Among 13 crystals of space group I4/mmm, we look for a volume per atom of 13.53 Å³, within 0.70 Å³. One candidate at a time, vdW-DF-cx calculations in SIESTA 5.4.2 give the volume per atom.

The table lists the mean atomic mass of each candidate, which is already known.

```
candidate  mean atomic mass (u)
AlAu2                       140
Pb4Bi2O                     180
BaO2                         56
TiF4                         25
Mg3Cd2O5                     38
YNi2B2C                      40
Ca2GeO4                      31
Zr2HfCN2                     67
SnF4                         39
La2NiO4                      57
Nb2S5                        49
LaNi2Ge2                     80
K2NiF4                       30
```

Earlier results for crystals of space group I4/mmm suggest a rule of thumb. If the mean atomic mass is higher, the volume per atom is mostly larger as well, and this steers the search.

1. We begin with Ca2GeO4 and obtain a volume per atom of 11.93 Å³.
2. The result is too low. Next comes YNi2B2C, whose mean atomic mass is higher at 40 u, and it yields 10.67 Å³.
3. For YNi2B2C, the value goes the wrong way, which shows that the mean atomic mass is not all that counts. Since the value is too low, we try La2NiO4, which has a higher mean atomic mass (57 u). It gives 13.10 Å³.

So this crystal is the one we look for, found after three runs.